### Search for the biaxial strain in the (11-20) plane that gives SnPbTeS (R3m) the wanted minimum direct gap

The aim is to find the biaxial strain in the (11-20) plane at which SnPbTeS (R3m) has a minimum direct gap of 0.522 eV (within 0.010 eV), using revPBE calculations carried out with SIESTA. At -1.2, 0, +1.2 and +2.4 %, and at no other setting, runs could be performed.

At +1.2 %, the initial value is 0.587 eV. This is above the target, and since a single run does not show which direction to take, a second run follows at +2.4 %, giving 0.669 eV. The linear estimate based on the last two runs is about +0.2 %. Running at the nearest available setting, 0 %, yields 0.519 eV. That is close enough to 0.522 eV, and the search concludes after three runs.